This search looks for the share of S replaced by Te that gives BaS (rock salt) a bulk modulus of 34.43 GPa, within 0.70 GPa. All runs use PBEsol in VASP 6.6.1. Only a fixed set of settings is available for runs, namely 0, 25, 50, 75 and 100 %.

We start at 50 % and get 37.31 GPa. That is too high, and from one run we cannot tell which way to go, so the second run is at 100 %. It gives 32.16 GPa. From a straight line through the last two points, the target should be at roughly 78 %. At 75 %, the nearest setting, we get 34.47 GPa. The target of 34.43 GPa is met within the tolerance, and the search ends here.

For reference, this is the full list of runs, oldest first:

```
share replaced (%)  bulk modulus (GPa)
50                               37.31
100                              32.16
75                               34.47
```